The task: find the share of Sn replaced by Si at which Sn (diamond) has a density of 5.461 g/cm³, give or take 0.080 g/cm³. Each trial is a PET-OMAD-S calculation run in UPET. The available settings are limited to 0, 12.5, 62.5, 75 and 100 %.

The first run, at 100 %, gives 2.325 g/cm³.

We began at one end of the range and got a value below the target. The search can only continue in one direction now. Trying 75 % gives 3.633 g/cm³.

A straight line through the last two runs reaches the target at about 40 %. The nearest available setting is 62.5 %, and it gives 4.126 g/cm³.

Drawing a straight line through the last two points, we expect the target near 29 %. We run the closest setting, 12.5 %, and get 5.460 g/cm³.

This meets the target of 5.461 g/cm³ within the tolerance, which took four runs in all.